### Finding the biaxial strain in the (0001) plane that gives Al3GaO6 (R3) a chosen volume per atom

At which biaxial strain in the (0001) plane does the volume per atom of Al3GaO6 (R3) equal 9.063 Å³, within 0.020 Å³? Calculations with PBE in VASP settle it. Settings are fixed in advance. They are 0, +0.8, +1.6 and +2.4 %, and runs are possible at these only.

The opening run uses +1.6 %. It yields 9.291 Å³. So far the result is too high. Since stretching a crystal usually gives it more volume, the search moves to +0.8 %. That run gives 9.183 Å³. A straight line through the last two runs reaches the target at about -0.09 %. The nearest available setting is 0 %. It gives 9.076 Å³. The target is met. The search ends here, after three runs.